## Screening crystals of space group R3m that contain sulfur for a target Debye temperature

Which of 10 crystals of space group R3m that contain sulfur has a Debye temperature of 226 K, within 4 K? The Debye temperature is calculated for one candidate at a time with PET-OMat-S in UPET 0.3.1. The mean atomic mass of each candidate is already known and is listed below:

| candidate | mean atomic mass (u) |
|---|---|
| MgCd3HgS5 | 72.24 |
| Mg5Hg3Se4S4 | 72.96 |
| NaBiSeS | 85.75 |
| Be3CdSeS3 | 39.32 |
| In4CdP4S | 72.76 |
| Zn5TeSeS3 | 62.97 |
| Ge4SnTe4S | 95.17 |
| Cd5Hg3Se4S4 | 100.50 |
| GeS | 52.34 |
| Zn3Cd2TeS4 | 67.68 |

Earlier results for crystals of space group R3m that contain sulfur show that those with a higher mean atomic mass mostly have a lower Debye temperature. This guides the choice of the next candidate.

For the first candidate, Ge4SnTe4S, the result is 192 K. The result is below the target. The next candidate, NaBiSeS, has a lower mean atomic mass of 85.75 u and gives 225 K. This is the crystal the search was looking for, found after two runs.